We want the biaxial strain in the (001) plane at which Si7Sn5 (Cm) has a volume per atom of 25.6 Å³, with a tolerance of 0.1 Å³. Each run is a GFN1-xTB calculation in tblite 0.8.0. Only the following settings can be used in a run: -1, 0, +1 and +2 %.

Run 1 is at 0 % and gives 25.9 Å³. At this point the result is too high. It is known that stretching a crystal usually gives it more volume. Applying this, the next setting is -1 %, and the run gives 25.6 Å³. This is within the tolerance, so the search ends.